Problem: find the biaxial strain in the (0001) plane for which the calculated density of VInO3 (R32) lies within 0.008 g/cm³ of 6.022 g/cm³. Method: PBE, in the unnamed plane-wave code. Only the following settings are available for runs: 0, +1.2, +2.4 and +3.6 %.

We begin at 0 % and obtain 6.075 g/cm³. Here stretching a crystal usually lowers its density. With the value so far too high, that places the next run at +1.2 %, and the result there is 6.020 g/cm³. We have reached the target of 6.022 g/cm³ within the tolerance, which ends the search. Between the runs, interpolation puts the exact target of 6.022 g/cm³ at about +1.16 %.